Target: a band gap of 1.720 eV within 0.100 eV, among 11 crystals that contain sulfur. Each candidate is calculated in turn with HLE17 in VASP. Structures had been relaxed with r2SCAN before these calculations.

The mean atomic mass of each candidate is already known:

```
candidate,structure,mean atomic mass (u)
AlAgS2,I-42d,49.74
SnS2,Fd-3m,60.94
In2CuAuS4,I-4,77.30
AlGaAg2S4,I-4,55.09
K2GaInS4,I-4,48.87
AgCSN,R3m,41.49
CuCSN,R3m,30.41
MoS2,rutile,53.36
Sr2CaS3,P-3m1,51.92
Ca2MgS3,P-3m1,33.44
MgZnHgS3,P3m1,64.41
```

The choice is guided by earlier results for crystals that contain sulfur: where the mean atomic mass is higher, the band gap is mostly smaller.

1. First candidate: AlGaAg2S4, giving 2.591 eV.
2. This is too high, so a crystal with a higher mean atomic mass comes next: MgZnHgS3, with 64.41 u. It gives 1.776 eV.

The value falls inside the tolerance, so the search stops with this crystal.